The question is which biaxial strain in the (001) plane brings the band gap of KPH2SO3 (Cm) to 4.314 eV, within 0.009 eV. Calculations with vdW-DF in SIESTA 5.4.2 answer it. The set of possible settings is limited to 0, +1, +2 and +3 %.

The first run, at 0 %, gives 4.488 eV. The first setting lay at the edge of the range. The resulting value was too high. The search could only continue in one direction. It continued with +2 %. The value there is 4.378 eV. A straight line through the last two results points to roughly +3.2 %. The next run uses +3 %, the nearest setting. It yields 4.317 eV. This meets the target of 4.314 eV within the tolerance. The search stops after three runs.